# Which of the crystals of four elements meets a density target

The search covers 12 crystals of four elements. Sought: a density of 3.815 g/cm³ within 0.200 g/cm³, calculated with r2SCAN+rVV10 in the unnamed code, one candidate per run. Known in advance for all candidates: the mean atomic mass.

```
candidate           mean atomic mass (u)
Si3Ge2PbC2 (P3m1)                   57.6
Sc2Bi2AsCl (P3m1)                  103.0
Sr3Nb2CdO9 (P-3m1)                  47.0
Bi4TeSO4 (Cmmm)                    106.0
TiAlCuPt (F-43m)                    83.4
SiGe4Sn2Pb (Pm)                     95.4
LiCoIrSi (R-3m)                     71.5
Al3NiRhRu (P4mm)                    57.3
MgTiGe2O5 (P3m1)                    33.0
Hf2VWO8 (Cmmm)                      60.0
Hf2SiSnO8 (Cmm2)                    52.6
Li2ZrWO6 (P4/m)                     38.5
```

Earlier results for crystals of four elements show that a higher mean atomic mass mostly goes with a higher density. This guides the choice of the next candidate.

First candidate: SiGe4Sn2Pb, with a density of 5.837 g/cm³. The result is too high. The next candidate is LiCoIrSi, with a lower mean atomic mass of 71.5 u. It gives 10.830 g/cm³. The value for LiCoIrSi went the wrong way. The mean atomic mass is evidently not the only factor. Since the value is above the target, MgTiGe2O5 follows, with its lower mean atomic mass of 33.0 u. It gives 3.901 g/cm³. This crystal meets the target within tolerance, found after three runs. End of search.